**Tuning the maximum atomic spin moment of MnMoN2 (P-6m2) by pressure**

At which pressure does the maximum atomic spin moment of MnMoN2 (P-6m2) reach 1.929 μB, within 0.005 μB? This is determined by calculations with PBEsol in the unnamed plane-wave code. Only the settings 0, 3, 6, 9 and 12 GPa are available for calculation.

Starting at 3 GPa, a value of 1.978 μB is found. Result too high. A second setting, 0 GPa, is tested to fix the direction. It gives 2.006 μB. The last two runs, joined by a straight line, put the target near 8.3 GPa. At 9 GPa, the nearest available setting, 1.927 μB is obtained. The result lies within the tolerance of the target, so the search was ended after three runs.